### Finding the pressure that gives ZrB2 (P6/mmm) a chosen density

This section finds the pressure at which ZrB2 (P6/mmm) has a density of 6.476 g/cm³, within 0.010 g/cm³. The runs use PET-OMAD-S in UPET. The available runs are limited to 0, 2.5, 5, 7.5 and 10 GPa.

The first run, at 0 GPa, gives 6.198 g/cm³. The next run uses 2.5 GPa and gives 6.267 g/cm³. This choice follows from the last result, which was too low, and from the fact that pressure raises the density. A straight line through the last two points crosses the target at about 10.1 GPa. The run at 10 GPa, the nearest setting, gives 6.471 g/cm³. This meets the target of 6.476 g/cm³ within the tolerance. The search is complete.